Target: a maximum atomic spin moment of 3.283 μB within 0.100 μB. Candidates: 8 crystals that contain platinum. Calculations: PW91, SIESTA, one at a time. The geometries used here come from a relaxation with PBE.

The table lists the density of states near the Fermi level of each candidate as obtained in earlier calculations.

```
candidate   structure  DOS within 0.2 eV of the Fermi level (states/eV per atom)
Ni3Pt      Cu3Au type                                                      1.560
MnFePt2          Pmmm                                                      0.742
MnFe6Pt          Cmmm                                                      0.863
FeNiPdPt         Pmmm                                                      0.796
Ni2Pd2Pt3         R3m                                                      1.662
NiPt             R-3m                                                      1.529
FePt          WC type                                                      0.899
FePt2Ir       Heusler                                                      1.231
```

Earlier results for crystals that contain platinum show that those with a higher density of states near the Fermi level mostly have a smaller maximum atomic spin moment. This guides the choice among the candidates.

For NiPt, the first candidate, the maximum atomic spin moment is 0.801 μB. Too low, so a crystal with a lower density of states near the Fermi level is next: FeNiPdPt, with density of states near the Fermi level 0.796 states/eV per atom. It gives 3.219 μB. The result matches the target 3.283 μB, so this is the crystal looked for. The search stops after two runs.